### Finding a target transverse strain for Sr2TiNbO6 (P4/mmm) by varying the strain along [100] under uniaxial stress

Our question is simple to state: what strain along [100] under uniaxial stress brings the transverse strain of Sr2TiNbO6 (P4/mmm) to −0.329 %, to within 0.040 %? Calculations with MACE-MPA-0 in MACE will tell us. Runs are available at -1.6, -0.8, +0.8 and +1.6 % and at no other settings.

We start at −1.6 % and get 0.374 %.

Our current value is too high. Because a crystal that is stretched in one direction usually shrinks across it, the next run uses +0.8 %, and the result is −0.178 %.

The straight line through our last two points crosses the target near +1.46 %. Running at +1.6 %, the closest setting, gives −0.351 %.

That is within the tolerance, and no further runs are needed.

Below is the full list of runs from the steps above, kept in the order in which they were made.

| strain (%) | transverse strain (%) |
|---|---|
| −1.6 | 0.374 |
| 0.8 | −0.178 |
| 1.6 | −0.351 |